The question for CdAu3Sn (P3m1) is which shear strain between [11-20] and [0001] gives a mean nearest-neighbour distance of 2.767 Å within 0.001 Å. Runs with PBEsol in GPAW settle it. The setting can take the values 0, +1.2, +2.4 and +3.6 %, and runs at intermediate settings are not possible.

We start at 0 % and obtain 2.774 Å. Run one was made at the edge of the available settings. Its value was too high, which leaves settings on one side only. Setting +1.2 % comes next and gives 2.771 Å. A linear estimate from the last two runs puts the target near +2.8 %. We run at +2.4 %, the closest available setting, and obtain 2.767 Å. With this, the target is met and the search is complete.